Fe (I4/mmm): biaxial strain in the (001) plane required for a given density

Task: find the biaxial strain in the (001) plane that brings the density of Fe (I4/mmm) to 8.538 g/cm³ (tolerance 0.008 g/cm³). Method: PBE, program: GPAW 26.7.0. Admissible settings: -1.5, -1, -0.5 and 0 %. No intermediate values can be computed.

Starting at 0 % gives 8.481 g/cm³.

The current result is too low. It is known that stretching a crystal usually lowers its density. The search therefore moves to -1 %, which yields 8.586 g/cm³.

The linear estimate from the last two runs is about -0.54 %. The next run is at the nearest setting, -0.5 %, and gives 8.534 g/cm³.

The deviation from the target 8.538 g/cm³ is within the tolerance. The search ends here.